**Finding the share of In replaced by Al at which InN (wurtzite) attains a chosen entropy at 298 K**

This section concerns the share of In replaced by Al needed for the entropy at 298 K of InN (wurtzite) to reach 23 J/(K·mol of atoms), within a tolerance of 1 J/(K·mol of atoms). I ran PBEsol calculations in VASP 6.6.1 at successive settings. Calculations can be carried out only at the following settings: 0, 25, 50, 75 and 100 %.

I started the search at 25 %, which gave 20 J/(K·mol of atoms).

The result is too low, but one point cannot show the direction of change, so I added a run at 75 %. This gave 14 J/(K·mol of atoms).

Since the result moved away from the target, I turned to the other side and calculated at 0 %, finding 23 J/(K·mol of atoms).

This is close enough to 23 J/(K·mol of atoms) to fall within the tolerance, so no further runs were needed.